This entry follows a search through 15 crystals that contain indium for a density of states near the Fermi level of 0.19 states/eV per atom, within 0.02 states/eV per atom. Each candidate is calculated in turn with PBEsol+D3(BJ), using VASP 6.6.1. The crystal structures were relaxed with PBEsol before these calculations. The candidates and their known values of mean atomic mass are listed below.

```
candidate    structure  mean atomic mass (u)
In2TeS            R-3m                 97.32
In2Te             C2/m                119.08
In3Ag2            C2/m                112.04
In2SbN             R3m                 91.35
GaInSb2             Cm                107.02
ZnInSb          P4/nmm                100.65
InBAsP            P3m1                 57.88
Ga2InSb2As        P3m1                 95.45
In2AsN            P3m1                 79.64
InB2P3            Imm2                 38.23
InCuAgSn        Pmn2_1                101.24
In2Ag3Au         P-6m2                125.04
LaIn3       Cu3Au type                120.84
Al3InCu2          Fmm2                 53.81
In3Cu2            C2/m                 94.31
```

The choice is guided by earlier results for crystals that contain indium, where the density of states near the Fermi level is mostly higher when the mean atomic mass is higher.

The first candidate is GaInSb2, with a density of states near the Fermi level of 0.39 states/eV per atom. That is too high, so next comes a crystal with a lower mean atomic mass: In2AsN, at 79.64 u. It gives 0.19 states/eV per atom. That matches the target of 0.19 states/eV per atom, so the search ends here.